The aim is to find, among 11 crystals of space group R3m that contain carbon, one whose Fermi velocity is 2.4 ×10⁵ m/s within 0.3 ×10⁵ m/s. Candidates are done one at a time, with LDA in CP2K. For each candidate, the volume per atom is already known from earlier calculations. The values follow.

| candidate | volume per atom (Å³) |
|---|---|
| GePbTeC | 20.488 |
| GeSnC2 | 13.438 |
| HgTe2C | 23.395 |
| CdTe2C | 23.320 |
| VSnBC | 12.213 |
| SiSn2C | 19.040 |
| SiSnPbC | 18.765 |
| VGeBC | 11.436 |
| ZnTe2C | 21.011 |
| VSiBC | 8.938 |
| Si2GeC | 14.434 |

The candidates are crystals of space group R3m that contain carbon. In earlier results for such crystals, a larger volume per atom mostly went with a higher Fermi velocity. This rule guides the search. First comes SiSn2C, with a Fermi velocity of 7.6 ×10⁵ m/s. That is too high. The next candidate has a smaller volume per atom. It is VSnBC, at 12.213 Å³, and it gives 2.4 ×10⁵ m/s. Its value meets the target of 2.4 ×10⁵ m/s. This is the crystal that was looked for.